Which of 14 crystals of space group P3m1 has a mean nearest-neighbour distance of 2.29 Å, within 0.03 Å? The mean nearest-neighbour distance is calculated for one candidate at a time with optB86b-vdW in VASP 6.6.1. The candidates and their known mean atomic mass are as follows:

```
candidate   mean atomic mass (u)
GaIn2AsP2                     73
AlCo2Ag2As                    73
GaIn2AsN2                     67
MgPbS2                        74
Cd2AsCl                       84
AlInSbAs                      85
W2Se3S                       106
TiAlCN                        25
TaWMoP3                       92
W2Te3Se                      138
B3BiAs2                       65
BeCdSeS                       58
B3As2N                        33
AlGa3Sb4                      90
```

The choice is guided by a trend seen in earlier results for crystals of space group P3m1: those with a higher mean atomic mass mostly show a larger mean nearest-neighbour distance. For the first candidate, GaIn2AsP2, the result is 2.48 Å. Too high, so BeCdSeS is tried next, with a lower mean atomic mass of 58 u. Its result is 2.30 Å. With this result the target is met, and the search among the crystals is complete.